The aim is to find the share of Mo replaced by Nb at which Mo2SeS3 (single layer) has a lattice parameter b of 5.6909 Å, to within 0.0100 Å. Each run uses PBE in CP2K 2026.2. Results can be obtained at 0, 25, 50, 75 and 100 %, but not at intermediate settings.

Run one is made at 50 % and gives 5.7493 Å. The result lies above the target. To learn which way to move, a second run is made at 75 %. It gives 5.8087 Å. A straight line through the last two runs reaches the target at about 25 %. The nearest available setting is 25 %, which gives 5.6899 Å. With the target at 5.6909 Å, the result falls within the tolerance. The search therefore stops.

The following table summarises each run in turn, from first to last.

| share replaced (%) | b (Å) |
|---|---|
| 50 | 5.7493 |
| 75 | 5.8087 |
| 25 | 5.6899 |